The band gap of RbI (rock salt) is to reach 4.108 eV, within 0.020 eV, by choice of the pressure. Runs use PBE in Elk 10.4.9. Geometries come from a prior relaxation with PBEsol. The available settings are limited to 0, 1, 2 and 4 GPa.

At 2 GPa the result is 4.248 eV. The result lies above the target, and a single run gives no direction. The run at 0 GPa gives 3.939 eV. By a straight line through the last two runs, the target lies near 1.1 GPa. At 1 GPa, the nearest available setting, the result is 4.111 eV. That is close enough to the target, so the search stops here.